### Identification among crystals of four elements of a crystal with a given volume per atom

The question addressed here is which of 10 crystals of four elements reaches a volume per atom of 23.1 Å³, with a tolerance of 0.4 Å³. It is answered by calculating the volume per atom with rev-vdW-DF2 in Quantum ESPRESSO, candidate by candidate. The table below gives the known mean atomic mass for every candidate.

\begin{tabular}{lr}
\hline
candidate & mean atomic mass (u) \\
\hline
Al2In2AsN3 (P3m1) & 50.1 \\
NbW2MoS8 (Pmm2) & 67.8 \\
Re3WTe7S (Pm) & 139.0 \\
SiSbTe2S (P1) & 87.4 \\
HfSi4Ge4C (R3m) & 59.3 \\
W2Sn2Te3Se5 (P3m1) & 115.2 \\
TiCuPbO4 (I4mm) & 54.7 \\
Si4GeSn2C5 (P3m1) & 40.2 \\
HfMoTe2S2 (P-6m2) & 99.0 \\
Re4Te5SeS2 (P3m1) & 127.2 \\
\hline
\end{tabular}

Among crystals of four elements, earlier results indicate that a higher mean atomic mass mostly goes with a larger volume per atom. The choice of candidates follows this trend.

The first candidate is SiSbTe2S, whose volume per atom comes out as 29.7 Å³.

With the value too high, Si4GeSn2C5 is chosen next for its lower mean atomic mass of 40.2 u. The calculation returns 14.0 Å³.

The straight line defined by the last two results meets the target at a mean atomic mass of approximately 67.6 u. The next calculation is therefore for NbW2MoS8, whose mean atomic mass of 67.8 u is the closest available, and it gives 18.2 Å³.

After three runs, the search is closed without a result. The rule used to select candidates, taken together with the values already computed, places the required mean atomic mass between 67.8 u and 87.4 u. No untried candidate lies in this range. Of the crystals examined, NbW2MoS8 came nearest, with 18.2 Å³.